The aim is a density of 4.20 g/cm³ for BaB6 (Pm-3m), within 0.01 g/cm³. The biaxial strain in the (111) plane required is searched for with AM05 in VASP. No settings other than -1.5, 0, +1.5 and +3 % were considered in the runs.

Starting at 0 %, a value of 4.39 g/cm³ is obtained.
It is known that stretching a crystal usually lowers its density. As the current value is too high, +1.5 % is run next and gives 4.30 g/cm³.
A straight line through the last two runs reaches the target at about +3.2 %. The nearest available setting, +3 %, gives 4.20 g/cm³.
The target of 4.20 g/cm³ is met within the tolerance, and the search is stopped.